Picking one of the films that contain aluminium by its ionisation energy

This search covers 8 films that contain aluminium. The aim is an ionisation energy of 5.13 eV, within 0.04 eV, calculated with PBE in Quantum ESPRESSO, one crystal after another. The table lists the band gap of every candidate, taken from earlier calculations.

```
candidate            crystal structure                   film  band gap (eV)
Al3PN2(110)                     Cmc2_1                  5.0 Å           1.95
Sc2Al3GaN6(100)                   C2/m                  9.1 Å           0.84
AlIn4As5(11-20)                    R3m                  6.5 Å           0.54
AlGa3BP5(100)                        –  9 Å, B at the surface           0.88
Al2Ga3Sb3As2(11-20)                R3m                  8.5 Å           0.84
AlGaInAs3(11-20)                  P3m1                  6.2 Å           0.45
AlGaWO6(100)                   P-42_1m                  9.2 Å           1.44
AlGaInP3(010)                     Imm2                  4.0 Å           1.69
```

For films that contain aluminium, earlier results link a larger band gap to a higher ionisation energy in most cases. That guides which candidate comes next.

The calculation for AlGaWO6(100), our first pick, gives 7.55 eV. The result lies above the target. Next is AlGaInAs3(11-20), whose band gap is smaller (0.45 eV), and it yields 5.12 eV. This crystal fits 5.13 eV, so the search closes after two runs.